Target: a mean nearest-neighbour distance of 2.7658 Å for Li3ZnSn (R3m), within 0.0007 Å, reached by adjusting the strain along [0001] under uniaxial stress. Method: PBE, in Quantum ESPRESSO. Within this protocol, a run can be made at each of 0, +1.2, +2.4 and +3.6 %, and at no setting outside this list.

Starting at 0 %, the result is 2.7577 Å.

So far the result is too low. It is known that stretching a crystal usually moves its atoms apart. The search therefore continues with +1.2 %, and the calculation returns 2.7661 Å.

With this the target of 2.7658 Å is met within the tolerance, and the search is complete.